At which biaxial strain in the (001) plane does the in-plane stress of CoRh2O4 (spinel) reach -4.898 GPa, within 0.500 GPa? We answer this with calculations using r2SCAN in VASP 6.6.1. Only the following settings can be used in a run: -2, -1, +1 and +2 %.

Starting at +1 %, the calculation gives 2.415 GPa.
The next run uses -2 % and gives -5.158 GPa. This choice follows from two facts: the value so far is too high, and more stretching needs more tensile stress.
This result is within the tolerance, and the search ends after two runs.